I looked for the biaxial strain in the (10-10) plane at which the strain normal to the plane of YScGa2O6 (P-3m1) hits -3.4 % (tolerance 0.4 %), using CHGNet 0.3.0 in the chgnet package. Runs are only available at -3, -1.5, +1.5 and +3 %.

First run at +1.5 %, result -1.7 %. So far the result is too high. Because a crystal that is stretched in a plane usually gets thinner across it, the setting moves to +3 %, which gives -3.5 %.

That meets the target of -3.4 % within the tolerance, so no further runs are needed. Between the runs, exactly -3.4 % corresponds to about +2.92 % by interpolation.